Target: a density of 13.343 g/cm³ for Co2NiPt (Amm2), within 0.050 g/cm³, reached by adjusting the biaxial strain in the (100) plane. Method: PBEsol, in Quantum ESPRESSO. Calculations are available only at the following settings: -4.5, -3, -1.5 and 0 %.

A first calculation at 0 % returns 13.220 g/cm³. Because stretching a crystal usually lowers its density, a result that is too low tells us which side to search next. The protocol takes -3 % and obtains 13.742 g/cm³. The target lies between the results at -3 % and 0 %, so the next run is at -1.5 %, between the two. It gives 13.476 g/cm³. The search ends without a match. Between -1.5 % and 0 % there is no further setting, and the target of 13.343 g/cm³ lies between their results. Neither is close enough. The nearer result belongs to 0 %, namely 13.220 g/cm³. Interpolating linearly, the target would be reached at about -0.7 %.